Task: find the share of Ge replaced by Si at which Ge3N4 (P6_3/m) has a lattice parameter a of 8.12 Å (tolerance 0.02 Å). Calculations are run with PBE in Quantum ESPRESSO. Calculations can be carried out at 0, 33.3, 50, 83.3 and 100 % and at no other settings.

Starting at 33.3 %, a value of 7.96 Å is found. Too low, but one run does not show which way to go. At 50 %, 7.90 Å is obtained. Wrong direction. A run on the other side, at 0 %, gives 8.13 Å. The value is within the tolerance, and the search was stopped here, after three runs. The interpolated setting for 8.12 Å is about 2.0 %.

The table below lists each run described above, in the sequence in which it was made.

| share replaced (%) | a (Å) |
|---|---|
| 33.3 | 7.96 |
| 50 | 7.90 |
| 0 | 8.13 |